Sifting through crystals of the NiAs type for a given formation energy

Which of 9 crystals of the NiAs type has a formation energy of −0.1966 eV/atom, within 0.0300 eV/atom? Calculations with PW91 in SIESTA, one candidate at a time, can find out.

Earlier calculations already give the volume per atom of each candidate, as the table shows.

```
candidate  volume per atom (Å³)
ZrS                       17.82
NiAs                      14.76
ZrTe                      24.41
CoAs                      14.04
HfSi                      20.15
PdSi                      16.07
LiAg                      16.61
NbP                       16.11
SiC                        8.67
```

For crystals of the NiAs type, earlier calculations suggest that the formation energy is mostly lower when the volume per atom is larger. The choice of candidates follows that trend. To begin, PdSi is calculated. Its formation energy is −0.3482 eV/atom. Below the target, then. Next in line is NiAs, chosen for its smaller volume per atom of 14.76 Å³, and it gives −0.1990 eV/atom. That matches the target of −0.1966 eV/atom, so this crystal is the one sought.